### Screening crystals of space group P2/m for a target band gap

I ask which of 15 crystals of space group P2/m has a band gap of 2.795 eV, within 0.100 eV, and calculate the band gap for one candidate at a time with LDA in GPAW. Before these calculations I relaxed the crystal structures with a different method, PBE. For every candidate I already have the mean atomic mass, as the following table shows.

| candidate | mean atomic mass (u) |
|---|---|
| Fe2CoPd | 69 |
| HfGeSn2O8 | 51 |
| Zn3Pt4Ge3 | 119 |
| Li6BrF5 | 18 |
| GeSn3O8 | 46 |
| Si3GeO8 | 24 |
| Co3CuTe4 | 94 |
| Ti3GeO8 | 29 |
| RuMoTe2Se2 | 102 |
| OsMoTe2Se2 | 117 |
| FeCoNi | 58 |
| ScAl2InN4 | 34 |
| YScO3 | 36 |
| Ga2AsP | 61 |
| Fe2CoPt | 91 |

I choose candidates with the help of earlier results for crystals of space group P2/m: in these, the mean atomic mass and the band gap mostly move in opposite directions, so a higher mean atomic mass points to a smaller band gap.

A first calculation, for Zn3Pt4Ge3, gives a band gap of 0.000 eV. The result stays under the target, so the next candidate should have a lower mean atomic mass. For GeSn3O8, with 46 u, I get 0.292 eV. To bring the value up I take Li6BrF5, whose mean atomic mass of 18 u is lower. It yields 2.810 eV. This crystal fits 2.795 eV, and it ends the search after three runs.